Locating a target shear modulus within crystals of 5 elements

Among 11 crystals of 5 elements, a crystal with a shear modulus of 25.9 GPa (tolerance 4.0 GPa) is sought. Each candidate is calculated separately with MACE-MPA-0 in MACE 0.3.16. Earlier calculations give the following values of formation energy for the candidates.

```
candidate,formation energy (eV/atom)
TaNbWAsP2 (Cm),-0.611
CaCu2GeSe2S2 (C2),-0.691
HfSiGeSnO8 (I-4m2),-2.503
Y2Sc2AlInN6 (P2/m),-1.252
MgCdSi2As2P2 (P-4),-0.268
Al4Ga4As5PN2 (Cm),-0.431
MgAlGa3CdS8 (R3m),-0.783
AlGaIn6Te7S (Cm),-0.360
Al2GaIn3Sb4As2 (C2),0.032
Ni2PdPtRu2Si3 (Amm2),-0.544
ZnAl3GaCdO8 (R3m),-2.458
```

The choice is guided by earlier results for crystals of 5 elements: in these, the shear modulus is mostly lower where the formation energy is higher.

For Ni2PdPtRu2Si3, the first crystal calculated, the shear modulus comes out as 73.5 GPa.

Since the value exceeds the target, the search moves to a higher formation energy. Al2GaIn3Sb4As2, at 0.032 eV/atom, gives 15.8 GPa.

The two most recent results, on a straight line, reach the target at a formation energy of approximately -0.069 eV/atom. Calculated next: MgCdSi2As2P2 (-0.268 eV/atom), with 26.8 GPa.

This crystal is the one sought, and the search ends.